**Which of the crystals that contain palladium reaches the wanted volume per atom**

The question here is which of 14 crystals that contain palladium has a volume per atom of 13.088 Å³, within 0.500 Å³. The volume per atom is calculated for one candidate at a time with PET-OMat-S in UPET. For all candidates the mean atomic mass is known in advance, as the following table shows.

| candidate | structure | mean atomic mass (u) |
|---|---|---|
| PdTe | P4_2/m | 117.01 |
| CoPd | Imma | 82.68 |
| InAuPdSb | P3m1 | 134.99 |
| BaPd2Bi2 | P4/mmm | 153.63 |
| InNiAgPd | P3m1 | 96.95 |
| Cu2PdSn | Heusler | 88.06 |
| MnFeNi9Pd | Amm2 | 62.12 |
| NiPd2Pt2 | Cm | 132.34 |
| Fe3Co3NiPd2 | P31m | 68.43 |
| MnPd6O8 | Fm-3m | 54.76 |
| ZnNiCuPd | F-43m | 73.51 |
| Ni2PdSi6 | I4/mmm | 43.59 |
| Pd3Pt5Se8 | P1 | 120.40 |
| Na4PdPtC4 | P-3m1 | 44.15 |

Since, among crystals that contain palladium, the volume per atom has mostly been larger where the mean atomic mass is higher, the workflow takes this into account when choosing the next candidate.

1. For Cu2PdSn, the first crystal calculated, the volume per atom is 15.140 Å³.
2. This is too high, so the next candidate should have a lower mean atomic mass. The choice is ZnNiCuPd, whose mean atomic mass is 73.51 u, and it gives 12.864 Å³.

After two runs, ZnNiCuPd gives 12.864 Å³, close enough to 13.088 Å³ to end the search.